# Screening of crystals that contain indium for a target value of density

For 14 crystals that contain indium, the task is to find one whose density equals 5.259 g/cm³ within 0.200 g/cm³, by calculating the density of single candidates in VASP with N12.

The mean atomic mass is known for all candidates, as shown in the table.

<table>
<tr><th>candidate</th><th>structure</th><th>mean atomic mass (u)</th></tr>
<tr><td>InNi2Cu</td><td>I4/mmm</td><td>73.94</td></tr>
<tr><td>In3AuP2Te2</td><td>P-4m2</td><td>107.32</td></tr>
<tr><td>AlInAu2O4</td><td>R-3m</td><td>74.97</td></tr>
<tr><td>In2Pt</td><td>I4/mcm</td><td>141.57</td></tr>
<tr><td>AlIn3N4</td><td>P-43m</td><td>53.43</td></tr>
<tr><td>Mg2InAgSe4</td><td>I-42m</td><td>73.40</td></tr>
<tr><td>InCuSe2</td><td>P3m1</td><td>84.08</td></tr>
<tr><td>CuInS2</td><td>I-42d</td><td>60.62</td></tr>
<tr><td>InCuSeS</td><td>I2_12_12_1</td><td>72.35</td></tr>
<tr><td>In6Sb3PN2</td><td>Cm</td><td>92.77</td></tr>
<tr><td>AlInP2</td><td>I-42d</td><td>50.94</td></tr>
<tr><td>InCuPd2</td><td>I4/mmm</td><td>97.80</td></tr>
<tr><td>In6Bi2Sb3P</td><td>Cm</td><td>125.26</td></tr>
<tr><td>InNi3Sn2</td><td>P6/mmm</td><td>88.05</td></tr>
</table>

The choice of candidates is guided by earlier results for crystals that contain indium, in which a higher mean atomic mass mostly goes with a higher density.

A first calculation for In6Sb3PN2 gave a density of 5.911 g/cm³. Since the value was above the target, InNi3Sn2 was tried next, with a lower mean atomic mass of 88.05 u. The result was 8.741 g/cm³. The value obtained for InNi3Sn2 runs counter to the rule of thumb, indicating that the mean atomic mass is not all that matters. The search is therefore continued. As the last result is too high, AlInP2, with a lower mean atomic mass (50.94 u), was calculated next and gave 3.826 g/cm³. Joining the last two results by a straight line, the target corresponds to a mean atomic mass of approximately 61.76 u. The calculation for CuInS2, the nearest remaining candidate at 60.62 u, gave 4.843 g/cm³. A linear estimate from the last two points places the target near a mean atomic mass of 64.58 u. The closest remaining candidate is InCuSeS, at 72.35 u, which yielded 5.346 g/cm³. This crystal reproduces 5.259 g/cm³ within the tolerance and is therefore the one that was looked for.